This section asks which biaxial strain in the (001) plane gives Zr2HfTiO8 (C222) a density of 5.68 g/cm³, within 0.01 g/cm³, and answers it with PBEsol calculations in Quantum ESPRESSO 7.5. Calculations can be done at -3, -2, -1 and 0 % and at no other setting.

The first value, obtained at 0 %, is 5.54 g/cm³. It is known that stretching a crystal usually lowers its density. With the current value too low, the search continues at -1 %, which yields 5.59 g/cm³. A linear estimate from the last two runs puts the target at about -2.8 %. The nearest available setting, -3 %, gives 5.68 g/cm³. With this value the target of 5.68 g/cm³ is met, and no further run is needed.